The question is which isotropic strain brings the pressure of Pd (fcc) to −7.3 GPa, within 0.5 GPa. Calculations with r2SCAN in the unnamed plane-wave code answer it. The available settings are +0.5, +1, +1.5, +2, +2.5 and +3 %. No others can be run.

Starting at +3 % yields −12.7 GPa. The value so far is too low. It is known that compressing the lattice raises the pressure. This points to +2.5 %. The run there gave −11.0 GPa.

A straight line through the last two runs reaches the target near +1.41 %. The nearest available setting is +1.5 %. It gives −7.2 GPa. The result lies within the tolerance. No further runs are needed.

All runs appear below in the order in which they were made.

```
strain (%)  pressure (GPa)
3                    −12.7
2.5                  −11.0
1.5                   −7.2
```